At what biaxial strain in the (001) plane does the band gap of WMoSe2S2 (Pm) reach 1.04 eV within 0.02 eV? Runs with r2SCAN in VASP settle this. All structures were first relaxed with r2SCAN+D3(BJ) and then used for these calculations. Calculations are available only at -3, -1.5, 0, +1.5 and +3 %, so the answer must be chosen from these settings.

Starting at 0 % gives 0.99 eV.

This is too low, and one run does not show which way to go, so a second run follows at +3 %. It gives 0.55 eV.

After the step in the wrong direction, the search reverses and continues at -1.5 % with a result of 1.05 eV.

The target of 1.04 eV is thereby reached within the tolerance, after three runs in total.

Interpolating between the calculated settings, 1.04 eV itself corresponds to roughly -1.25 %.